Among 16 crystals of four elements, one with an effective electron mass of 1.4 mₑ, within 0.1 mₑ, was to be found. Candidates were calculated one at a time with PBEsol in VASP 6.6.1. For each candidate the band gap was known beforehand from earlier calculations, as shown in the following table.

| candidate | band gap (eV) |
|---|---|
| BaSr3Sn4O8 (P1) | 1.551 |
| Sc2AlInN4 (P3m1) | 1.720 |
| ScAlGa2S6 (R3) | 1.448 |
| ScAlBi2O6 (C2/m) | 1.446 |
| BaSrCdO3 (Imm2) | 0.690 |
| ScAl2InSb4 (Pmm2) | 0.664 |
| KNaTeO3 (P3) | 3.440 |
| Ga5SbAs2P2 (Imm2) | 0.433 |
| SrAgPO4 (Cmcm) | 1.885 |
| Na5Li3HfO6 (R3) | 3.121 |
| AlGa3Ag4Te8 (C2) | 0.419 |
| SrZrAl2O6 (P4/mmm) | 1.723 |
| TaNbAg2O6 (P4/m) | 1.079 |
| CaHfAl2O6 (I-42m) | 3.092 |
| ZrPt2SnS8 (C2/m) | 0.494 |
| ScAlIn2N4 (P2/m) | 0.927 |

In the search, use was made of earlier results for crystals of four elements, which show that a larger effective electron mass is mostly found together with a larger band gap.

A value of 0.5 mₑ was obtained for Na5Li3HfO6, the first candidate. Too low, so the search moved to a larger band gap, choosing KNaTeO3 at 3.440 eV. It gave 1.4 mₑ. The target of 1.4 mₑ is met within the tolerance, so this crystal is the one that was sought.